## On the share of As replaced by P required for a prescribed shear modulus of TaAs (I4_1md)

The aim is to identify the share of As replaced by P for which TaAs (I4_1md) exhibits a shear modulus of 105 GPa within 1 GPa. The calculations employ PBE as implemented in the unnamed code. Runs could be performed exclusively at 0, 25, 50, 75 and 100 %, and no intermediate settings were considered.

A first calculation is made at 50 %, giving 111 GPa. The value lies above the target. To establish the direction of change, a second run at 75 % is made, giving 118 GPa. The straight line through the preceding two runs meets the target at roughly 29 %. At the nearest available setting, 25 %, the result is 105 GPa. The result agrees with the target of 105 GPa within the tolerance, which concludes the search.